Among 9 films with (11-20) faces that contain aluminium, the search is for a crystal with a surface energy of 0.93 J/m², allowing 0.04 J/m². Each candidate's surface energy is computed in turn with PBE in Quantum ESPRESSO 7.5.

Previous calculations have established the mean nearest-neighbour distance of all the candidates, which are summarised in the table below.

```
candidate          crystal structure   film  mean nearest-neighbour distance (Å)
Al2InP3(11-20)                  P3m1  8.0 Å                               2.3824
Al2GaInN4(11-20)                P3m1  8.1 Å                               1.9030
Al2CS(11-20)                    R-3m  8.0 Å                               2.1096
Al3CuPt(11-20)                  P3m1  4.2 Å                               2.5224
AlIn2AsP2(11-20)                P3m1  8.3 Å                               2.4743
AlInCu2Se4(11-20)              P-3m1  7.9 Å                               2.3752
YSc2AlN4(11-20)                  R3m  8.0 Å                               2.0287
AlB3N4(11-20)                   P3m1  4.1 Å                               1.5268
Al3Ir(11-20)                P6_3/mmc  4.3 Å                               2.5221
```

Among films with (11-20) faces that contain aluminium, previous calculations indicate that a larger mean nearest-neighbour distance usually goes with a lower surface energy. This trend informs which candidate to examine next. The first calculation, for Al2GaInN4(11-20), yields 1.50 J/m². The result exceeds the target, and the search turns to a larger mean nearest-neighbour distance. The choice is AlInCu2Se4(11-20), at 2.3752 Å, which yields 0.03 J/m². A linear estimate from the last two results gives a mean nearest-neighbour distance of about 2.0861 Å. Al2CS(11-20) is nearest among those left. Its mean nearest-neighbour distance is 2.1096 Å, and it gives 1.49 J/m². No crystal emerged from this search. According to the results and the rule that steered it, the crystal in question ought to have a mean nearest-neighbour distance of between 2.1096 Å and 2.3752 Å, but none of the candidates still untried lies there. The nearest value, 1.49 J/m², belonged to Al2CS(11-20).